Finding the pressure at which InAlN2 (P-4m2) reaches a given minimum direct gap

We want to find the pressure that brings the minimum direct gap of InAlN2 (P-4m2) to 1.32 eV, with a tolerance of 0.01 eV, using PBEsol+D3 calculations in SIESTA. Runs are available only at 0, 1.5, 3 and 6 GPa, and no intermediate settings may be used.

We begin at 0 GPa and obtain 1.28 eV. The first run sat at the very edge of the available settings, and its value came out too low. That leaves only one direction in which to move, so the next run uses 3 GPa. The result is 1.36 eV. If the last two results are joined by a straight line, the target falls at about 1.5 GPa. We calculate at 1.5 GPa, the available setting nearest to it, and get 1.32 eV. This is within the tolerance of the target, so the search ends here.